The biaxial strain in the (001) plane is sought at which AlCuSe2 (I-42d) has a density of 4.551 g/cm³ (tolerance 0.010 g/cm³). Runs are done with PBE in GPAW. The search is confined to -1.5, 0, +1.5 and +3 %, since runs are possible at these settings only.

A first run at 0 % gives a value of 4.623 g/cm³. The result so far is too high, and stretching a crystal usually lowers its density. On that basis the search continues with +1.5 %, which returns 4.569 g/cm³. Not far enough yet. At +3 %, further along, the value is 4.521 g/cm³. Between +1.5 % and +3 % there is no further setting to try, and the target of 4.551 g/cm³ sits between their results without either being close enough. The nearest value is 4.569 g/cm³, from +1.5 %. Interpolation between the two points puts the target at about +2.1 %.

Below is the complete list of runs, in the order in which they were performed.

```
strain (%)  density (g/cm³)
0                     4.623
1.5                   4.569
3                     4.521
```